# Pressure as a control parameter for the volume per atom of BaZrCuO4 (I4mm)

The aim here is to find the pressure at which the volume per atom of BaZrCuO4 (I4mm) equals 13.60 Å³ to within 0.04 Å³. The calculations use PBE as implemented in SIESTA. Calculations are available only at 0, 2, 4 and 8 GPa.

At 8 GPa, the starting point, the value is 13.07 Å³.
It is known that pressure lowers the volume per atom. Given a result that is too low, the search continued with 4 GPa, which gave 13.41 Å³.
From a linear estimate through the last two points, the target lies at about 1.8 GPa. The next run therefore uses 2 GPa and gives 13.60 Å³.
The value falls within the tolerance, which ends the search after three runs.